Target: an ionisation energy of 5.07 eV for MgSiN2 (R3m), within 0.02 eV. Calculations with PBEsol in Quantum ESPRESSO 7.5 search over thickness of a film with (11-20) faces. Available settings for runs: 4.6, 6.2, 7.7 and 9.2 Å, and none in between.

At 6.2 Å, the result is 4.97 eV. The value falls short of the target, and the right direction is not yet clear. At 7.7 Å, the result is 4.84 eV.

That step went the wrong way. Crossing to the other side, at 4.6 Å, gives 5.08 eV. That is close enough to 5.07 eV, within tolerance, so no further run is made.

Table of runs, in order of execution:

```
thickness (Å),ionisation energy (eV)
6.2,4.97
7.7,4.84
4.6,5.08
```